At which share of Si replaced by Sn does SiGe (wurtzite) have a transverse speed of sound of 3.56 km/s? A deviation of up to 0.10 km/s is accepted. The search uses PBEsol calculations run in the unnamed code. Calculations can be performed at 0, 33.3, 50, 83.3 and 100 % and at no other setting.

The first setting is 83.3 %. It yields 2.49 km/s.

The value is too low. A single run cannot show the direction. So a second run is made at 50 %, giving 2.88 km/s.

The last change helped but fell short. The next setting, 0 %, lies further in the same direction. It gives 3.80 km/s.

The target is enclosed by the runs at 0 % and 50 %. The next run is placed at 33.3 %. The result is 3.17 km/s.

The search ends without a match. The target, 3.56 km/s, falls between the results for 0 % and 33.3 %. These two settings are adjacent. Neither lies within the tolerance. The best result is 3.80 km/s, obtained with 0 %. Interpolating linearly gives about 13 %.